Finding the biaxial strain in the (001) plane that gives CsSnBrCl2 (P4/mmm) a chosen band gap

We want to know at which biaxial strain in the (001) plane the band gap of CsSnBrCl2 (P4/mmm) reaches 0.856 eV, within 0.020 eV. We answer this with r2SCAN calculations in VASP. Runs are available at 0, +1, +2 and +3 % and at no other settings.

Starting at 0 %, we get a result of 0.704 eV. With the starting setting at the edge of what is available and its result below the target, the search can only proceed in one direction. It moves to +1 %, where the calculation returns 0.855 eV. The result is close enough to the target of 0.856 eV, and no further runs are needed.